We wanted to find the pressure at which the minimum optical phonon frequency of ZnCd2S3 (Imm2) came to 42.6 cm⁻¹, within 0.5 cm⁻¹, and answered this with PBE calculations in the unnamed code. Calculations were limited to the settings 0, 1.5, 3 and 6 GPa.

At 0 GPa, the first calculation gave 53.2 cm⁻¹.

With the first run at the end of the available range and its result too high, every remaining candidate lay on one side. We took 3 GPa next and obtained 48.4 cm⁻¹.

Drawing a straight line through the last two results, we estimated the target at about 6.6 GPa. We ran at 6 GPa, the nearest available setting, and obtained 42.4 cm⁻¹.

This was within the tolerance of the target, and the search ended after three runs.